The question is which pressure brings the minimum direct gap of CdPb4Te5 (C2/m) to 1.29 eV, within 0.01 eV. Calculations with HSE06 in VASP answer it. Runs are possible only at 0, 1.5, 3, 4.5 and 6 GPa.

First setting: 0 GPa. Result: 1.41 eV. The first setting lay at the edge of the range. The resulting value was too high. The search could only continue in one direction. It continued with 3 GPa. The value there is 1.29 eV. The result lies within the tolerance. No further runs are needed.